The search covers 12 crystals that contain indium. The goal is a mean nearest-neighbour distance of 2.5437 Å within 0.0300 Å, calculated for each candidate in turn with PBE in the unnamed code. The table below lists the mean atomic mass of every candidate, which is already known.

```
candidate,structure,mean atomic mass (u)
YGa9In2N12,P1,46.4
GaInSbAs,Pmm2,95.3
LiIn2Ag2,R-3m,90.5
GaInAs2,P-4m2,83.6
InBPN,P3m1,42.7
YScInN3,Imm2,48.5
In6SbAs2P3,P31m,87.8
AlInTe2,R-3m,99.3
In4Co5NiAgPd,Pmm2,85.6
AlGaIn3P5,Pm,59.6
Sc3InN4,C2/m,38.2
ScInO3,R3c,41.6
```

Among crystals that contain indium, those with a higher mean atomic mass mostly have a larger mean nearest-neighbour distance in earlier results, and this guides our choice.

1. You start with LiIn2Ag2, which gives 2.8518 Å.
2. To bring the value down, you take GaInAs2, with a lower mean atomic mass (83.6 u), and obtain 2.5524 Å.

With 2.5524 Å, GaInAs2 is close enough to 2.5437 Å, and you stop after two runs.